A target band gap among crystals of space group Pa-3 that contain oxygen

Here the task is to find, among 10 crystals of space group Pa-3 that contain oxygen, a crystal whose band gap is 1.833 eV, with a tolerance of 0.200 eV. Each candidate is calculated separately with PBE, running CP2K 2026.2. I should add that the structures themselves were relaxed earlier with PBEsol, not with the method used for these values. Each candidate comes with a known mean atomic mass, given in this table.

```json
[
  {"candidate": "LuHO2", "mean atomic mass (u)": 52},
  {"candidate": "InHO2", "mean atomic mass (u)": 37},
  {"candidate": "TlHO2", "mean atomic mass (u)": 59},
  {"candidate": "MgN2O6", "mean atomic mass (u)": 16},
  {"candidate": "ScHO2", "mean atomic mass (u)": 19},
  {"candidate": "ZnN2O6", "mean atomic mass (u)": 21},
  {"candidate": "SnO2", "mean atomic mass (u)": 50},
  {"candidate": "AlHO2", "mean atomic mass (u)": 15},
  {"candidate": "NiN2O6", "mean atomic mass (u)": 20},
  {"candidate": "RuO2", "mean atomic mass (u)": 44}
]
```

Within crystals of space group Pa-3 that contain oxygen, earlier results point to a trend: the mean atomic mass and the band gap mostly move in opposite directions. I choose the next candidate with this in mind.

1. To begin, I calculate TlHO2 and obtain a band gap of 0.000 eV.
2. That is too low, so I turn to a crystal with a lower mean atomic mass: SnO2, at 50 u. It gives 0.796 eV.
3. A linear estimate from the last two runs gives a mean atomic mass of about 38 u. The closest candidate still available is InHO2, at 37 u, and it comes out at 1.754 eV.

This is near enough to 1.833 eV, and I take this crystal as the one sought.